Pressure as a means of setting the minimum direct gap of Ca2CdSnCl8 (P4mm)

Using GPAW at the PBE+D3(BJ) level, we search for the pressure at which Ca2CdSnCl8 (P4mm) attains a minimum direct gap of 2.11 eV, to within 0.01 eV. Runs are available exclusively at 0, 1.5, 3 and 4.5 GPa, and no intermediate settings were examined.

Starting at 3 GPa, we obtain 2.18 eV. The value so far is above the target. To establish the direction of change, a second run is made at 4.5 GPa, returning 2.11 eV. Agreement with 2.11 eV is thus achieved within the tolerance, concluding the search after two runs.